## How I found the share of O replaced by Se for a chosen density in MgO (rock salt)

I searched for the share of O replaced by Se at which the density of MgO (rock salt) comes to 4.04 g/cm³, with a tolerance of 0.03 g/cm³, running PBEsol in VASP. Runs are only possible at 0, 25, 75 and 100 %, so I'll stick to those.

First I tried 0 %. That gives 3.59 g/cm³. A run at one limit of the range gave a value that is too low. The search can only move inward from there. Next comes 75 %, with a result of 4.05 g/cm³. This is close enough to 4.04 g/cm³, so no further runs were needed. For exactly 4.04 g/cm³, interpolation between the runs gives about 73.4 %.